## Matching a required elastic constant C33 within a set of crystals that contain tungsten

Calculations with PET-OMat-S in UPET were run one candidate at a time to find which of 13 crystals that contain tungsten gives an elastic constant C33 of 591.3 GPa within 20.0 GPa.

Previously calculated formation energies of the candidates are listed below.

```
candidate	formation energy (eV/atom)
CrWN (P4/nmm)	-0.18
WMoSi2Ge2 (P4mm)	-0.19
Zr2W2C3 (R3m)	-0.49
Ta4Cr3WN8 (P-6m2)	-0.76
CrW3N4 (P3m1)	-0.25
NbVWSi6 (I4mm)	-0.39
NbW2C2N (P3m1)	-0.44
AlCu2W (P4/mmm)	0.05
Ta2WN3 (P-6)	-0.82
V3WSi2C2 (P3m1)	-0.43
VCr2WN2 (P4mm)	-0.47
TiWSi2 (R-3m)	0.00
Ru6WMo (P-6m2)	-0.06
```

Among crystals that contain tungsten, earlier data showed formation energy and elastic constant C33 mostly moving in opposite directions: a higher formation energy usually meant a lower elastic constant C33. Candidates were picked accordingly.

The initial candidate, AlCu2W, yielded an elastic constant C33 of 186.5 GPa.

The value was below the target. Zr2W2C3 followed, with a lower formation energy of -0.49 eV/atom, and yielded 419.7 GPa.

To bring the value up, a lower formation energy was needed. Ta4Cr3WN8, at -0.76 eV/atom, was calculated and returned 663.0 GPa.

The search was closed after three runs with no crystal found. The guiding rule and the results placed the required formation energy between -0.76 eV/atom and -0.49 eV/atom. No remaining candidate had a formation energy in that interval. The nearest value recorded was 663.0 GPa, for Ta4Cr3WN8.